## How to find the share of In replaced by Ga that gives In (I4/mmm) a wanted mean nearest-neighbour distance

We want to find the share of In replaced by Ga at which In (I4/mmm) has a mean nearest-neighbour distance of 2.82 Å, allowing 0.02 Å either way. Each run is a calculation with r2SCAN in the unnamed plane-wave code. Runs are available at 0, 37.5, 50, 87.5 and 100 % and at no other settings.

A first calculation at 37.5 % yields 3.08 Å. We are above the target, so we need a second point to see the trend. At 87.5 % we get 2.89 Å. The last step went the right way but not far enough, so we go further, to 100 %. This gives 2.83 Å. We are now close enough to the target of 2.82 Å, and the search is complete after three runs.